# The longitudinal speed of sound of crystals that contain silver: locating a crystal with a wanted value

The question is which of 11 crystals that contain silver has a longitudinal speed of sound of 2.939 km/s, within 0.030 km/s. It is answered by calculating the longitudinal speed of sound of the candidates one by one, with PBE in VASP 6.6.1. From earlier calculations, the volume per atom is already available for every candidate. These values are shown below.

```json
[
  {"candidate": "KAgSnF6", "structure": "F-43m", "volume per atom (Å³)": 19.5},
  {"candidate": "LiAgCl2", "structure": "Pmn2_1", "volume per atom (Å³)": 24.1},
  {"candidate": "K4Ag2SbAs", "structure": "Amm2", "volume per atom (Å³)": 33.2},
  {"candidate": "AgPt", "structure": "P4/mmm", "volume per atom (Å³)": 16.5},
  {"candidate": "K4AgAuBi2", "structure": "C2/m", "volume per atom (Å³)": 36.7},
  {"candidate": "TaAgS3", "structure": "R3c", "volume per atom (Å³)": 20.7},
  {"candidate": "AgAu3", "structure": "Cu3Au type", "volume per atom (Å³)": 17.8},
  {"candidate": "Ag3Hg", "structure": "Cu3Au type", "volume per atom (Å³)": 18.9},
  {"candidate": "NbAg3S4", "structure": "P-43m", "volume per atom (Å³)": 28.2},
  {"candidate": "AgCl", "structure": "rock salt", "volume per atom (Å³)": 22.0},
  {"candidate": "MgAgSb", "structure": "P4/nmm", "volume per atom (Å³)": 22.8}
]
```

The choice of candidates can be guided by earlier results for crystals that contain silver. In those, the longitudinal speed of sound was mostly lower when the volume per atom was larger. A value of 3.130 km/s is obtained for AgAu3, the first candidate. The value is too high. The next candidate is therefore TaAgS3, whose volume per atom of 20.7 Å³ is larger, and 3.856 km/s is found for it. The rule of thumb does not hold for TaAgS3: its result has moved away from the target. Other factors besides volume per atom must play a part, and the search is continued. A larger volume per atom should bring the value down, so K4Ag2SbAs is chosen, with 33.2 Å³. Its result is 2.929 km/s. The crystal that was sought has thus been found.